The aim is to identify, among 13 crystals of four elements, one with a transverse speed of sound of 3.09 km/s within 0.09 km/s. The candidates are calculated one after the other with PET-OMAD-S in UPET 0.3.1.

The table below lists the volume per atom of the candidates, as obtained in earlier calculations.

```
candidate,structure,volume per atom (Å³)
Mg5TeSe3S,Cm,20.8
YSc6GaN8,C2,11.4
Zn5TeSe3S,Imm2,22.8
K3NaH4S4,P1,27.7
Ba2YTaO6,Fm-3m,14.9
YSc2In3N6,Imm2,12.4
NaSc2AgTe4,P4/mmm,25.6
Ti2Al2RhRu3,P4/mmm,13.7
SrMg2InGe,I4mm,24.9
CdSiAsP,I2_12_12_1,22.2
YAlGa2N4,P2/m,10.5
YSc2In2N5,Cmcm,12.4
Mg3Cd2Se2S3,R3m,24.8
```

For crystals of four elements, a larger volume per atom has mostly been found to go with a lower transverse speed of sound in earlier results, and the choice of the next candidate is guided accordingly.

For the first candidate, YSc6GaN8, the calculation gives 5.21 km/s.

This result is too high, so a crystal with a larger volume per atom is taken next: Mg3Cd2Se2S3, with a volume per atom of 24.8 Å³. It gives 2.01 km/s.

A straight line through the last two results places the target at a volume per atom of about 20.3 Å³. Of the candidates left, Mg5TeSe3S comes nearest, with 20.8 Å³, and it gives 3.10 km/s.

The target of 3.09 km/s is met within the tolerance, and the search among the crystals ends here.